### Finding the biaxial strain in the (010) plane that gives KBa4Sb3O (I4/mcm) the wanted density

I looked for the biaxial strain in the (010) plane that brings the density of KBa4Sb3O (I4/mcm) to 4.965 g/cm³, within 0.007 g/cm³, using r2SCAN in the unnamed code. For reference, the setup only allows runs at -2.25, -1.5, -0.75 and 0 %.

Starting at 0 %, the result is 4.869 g/cm³.

The current value is too low, and stretching a crystal usually lowers its density. That makes −1.5 % the sensible next step. It gave 4.964 g/cm³. −1.5 % does it, with 4.964 g/cm³. The target of 4.965 g/cm³ was reached in two runs.